The question was which of 8 films with (111) faces has a surface energy of 1.602 J/m², within 0.060 J/m². The surface energy had to be calculated with PBEsol in VASP for one candidate at a time. Earlier calculations provide the mean nearest-neighbour distance for all of the candidates, which I list here.

| candidate | crystal structure | film | mean nearest-neighbour distance (Å) |
|---|---|---|---|
| Li2Te(111) | antifluorite | 14.9 Å | 2.76 |
| TiAl2(111) | fluorite | 17.8 Å | 2.63 |
| CuAu3(111) | Cu3Au type | 6.9 Å | 2.75 |
| Ag2O(111) | Pn-3m | 8.1 Å | 2.04 |
| Cd3Au(111) | Cu3Au type | 7.4 Å | 2.97 |
| Cu3Pt(111) | Cu3Au type | 6.4 Å | 2.56 |
| FeCo3(111) | Cu3Au type | 8.0 Å | 2.42 |
| VPt3(111) | Cu3Au type | 4.5 Å | 2.52 |

Earlier results for films with (111) faces show that those with a larger mean nearest-neighbour distance mostly have a lower surface energy. I used this to guide the choice of candidates.

Starting with VPt3(111), I obtained a surface energy of 1.904 J/m². The result being too high, the next candidate was TiAl2(111), which has a larger mean nearest-neighbour distance (2.63 Å). It gave 1.390 J/m². On a straight line through the two latest results, the target corresponds to a mean nearest-neighbour distance of about 2.58 Å. Among the remaining crystals, Cu3Pt(111) is closest at 2.56 Å. It gave 1.713 J/m². I regret that the search ended without finding a crystal that meets the requirement. By the rule that guided it and by the results obtained, the mean nearest-neighbour distance of the wanted crystal should fall between 2.56 Å and 2.63 Å. No untried candidate lies in that interval. Of all the crystals computed, Cu3Pt(111) came closest, with 1.713 J/m².